# Transverse strain of Au2WS4 (P-42m) as a function of strain along [110] under uniaxial stress

For Au2WS4 (P-42m), we searched for the strain along [110] under uniaxial stress at which the transverse strain equals -0.57 % to within 0.10 %, using PBE+D3(BJ) as implemented in VASP. Only the settings -3, -1.5, +1.5 and +3 % are accessible in these calculations.

At -1.5 %, the first calculation yields 0.55 %. At this point the value is too high. It is known that a crystal that is stretched in one direction usually shrinks across it. Following this, we chose +1.5 %, which gives -0.55 %. With this, the target of -0.57 % is met within the tolerance, and the search is finished after two runs.